Which of 12 crystals of space group P3m1 had a density of 5.742 g/cm³, within 0.100 g/cm³? The density was calculated for one candidate at a time with PBE+D3(BJ) in VASP 6.6.1. The known mean atomic mass of the candidates is shown in the following table.

```
candidate    mean atomic mass (u)
ScInSe3                      79.3
Sr2I3Br                     106.0
PtSnS4                       73.7
ScTaTe2O2                    85.5
AuBiPF                      114.0
TiTeS                        69.2
Bi5AsTe5Se4                 138.2
ZnHgPI                      106.0
Mo2SeS3                      61.2
ZrWTeS3                      83.1
ZrPt3Te3Se5                 121.2
Mo4Te2Se5S                   88.8
```

Earlier results for crystals of space group P3m1 showed that those with a higher mean atomic mass mostly had a higher density, and this guided the choice. The calculation for ZnHgPI, the first candidate, gave 6.449 g/cm³. That was too high, so the next candidate had a lower mean atomic mass: Mo4Te2Se5S, with 88.8 u. It gave 7.224 g/cm³. Contrary to the rule of thumb, Mo4Te2Se5S took the value further from the target. The mean atomic mass alone did not decide the outcome, and the search continued. With the result too high, the next pick was Mo2SeS3, whose mean atomic mass was lower at 61.2 u. It gave 5.693 g/cm³. With that result, the search had found its crystal after three runs.